Screening crystals of space group C2/c by formation energy

Among 10 crystals of space group C2/c, one with a formation energy of -1.5330 eV/atom to within 0.0700 eV/atom is sought. Each candidate in turn is calculated with r2SCAN in VASP.

Earlier calculations give the mean nearest-neighbour distance of each candidate, as listed below.

\begin{tabular}{lr}
\hline
candidate & mean nearest-neighbour distance (Å) \\
\hline
Li2TiO3 & 1.983 \\
TiGe2O6 & 1.756 \\
NaSbS2 & 2.571 \\
Zr2HfO & 2.252 \\
CaGe2O5 & 1.842 \\
LaNbS4 & 2.457 \\
Sr2InPd2 & 2.944 \\
HfSnS4 & 2.466 \\
Al2Ge2O7 & 1.741 \\
MgZnGe2O6 & 1.802 \\
\hline
\end{tabular}

For crystals of space group C2/c, previous results indicate that the formation energy is mostly higher where the mean nearest-neighbour distance is larger. The search uses this to select candidates. First, NaSbS2 is calculated. Its formation energy comes out as -0.8183 eV/atom. The result is too high. The next candidate therefore has a smaller mean nearest-neighbour distance: Zr2HfO, at 2.252 Å, which gives -1.5361 eV/atom. This crystal meets the target, and the search ends after two runs.